The question here is the biaxial strain in the (0001) plane at which the in-plane stress of MgZn3O4 (P3m1) comes to 4.762 GPa, within 0.500 GPa. It is answered by calculations with PBE in VASP 6.6.1. Calculations can be done at -2.4, -1.2, +1.2 and +2.4 % and at no other setting.

At -1.2 %, the first run gives -2.586 GPa. It is known that more stretching needs more tensile stress. With the current value too low, the search continues at +1.2 %, which yields 2.377 GPa. The last two runs, joined by a straight line, point to about +2.4 %. At +2.4 %, the nearest setting available, the result is 4.550 GPa. This is within the tolerance, and the search ends.